Finding the biaxial strain in the (001) plane that gives Cd2SeS (P-4m2) the wanted volume per atom

The volume per atom of Cd2SeS (P-4m2) should come to 26.93 Å³, within 0.04 Å³. I searched for the biaxial strain in the (001) plane that does this, using r2SCAN in VASP 6.6.1. Keep in mind that the settings are limited to -3, -1.5, 0, +1.5 and +3 %.

I began with a run at 0 %. It came out at 27.18 Å³.
The value so far is too high. We know that stretching a crystal usually gives it more volume. So I tried -3 % next. It gives 26.67 Å³.
From the last two runs, a linear estimate gives roughly -1.5 %. So I ran -1.5 %, the nearest setting. That gave 26.95 Å³.
This lies within the tolerance of the target. The search took three runs.